Calculations with PBE in Quantum ESPRESSO are used to find the strain along [001] under uniaxial stress at which the transverse strain of TiGa (P4/mmm) comes to −0.759 %, within 0.080 %. The choice is limited to -2.4, -1.2, +1.2 and +2.4 %, since these are the only settings at which runs can be made.

The first run, at −1.2 %, gives 0.404 %. Here the value is too high, and a crystal that is stretched in one direction usually shrinks across it. This points to +1.2 % as the next setting, which yields −0.396 %. The last two results, joined by a straight line, reach the target at about +2.3 %. A run at +2.4 %, the nearest setting, gives −0.759 %. This is within the tolerance of the target, so the search ends after three runs.